# Effect of biaxial strain in the (001) plane on the band gap of ZnSiN2 (P2_1/c)

We want the biaxial strain in the (001) plane at which ZnSiN2 (P2_1/c) has a band gap of 3.105 eV, to within 0.006 eV. The runs below use PBE in VASP. For this question, the choice is limited to -1.5, -1, -0.5 and 0 %, since those are the only settings at which runs are possible.

Run 1 is at 0 % and yields 2.988 eV. We began at the edge of the range of settings, and the value fell short. The search can only continue on the remaining side, and the next candidate is -1 %, giving 3.072 eV. A straight line through the last two runs reaches the target at about -1.39 %. The nearest available setting is -1.5 %, which gives 3.109 eV. This falls inside the tolerance, so no further runs are needed. In total the search took three runs.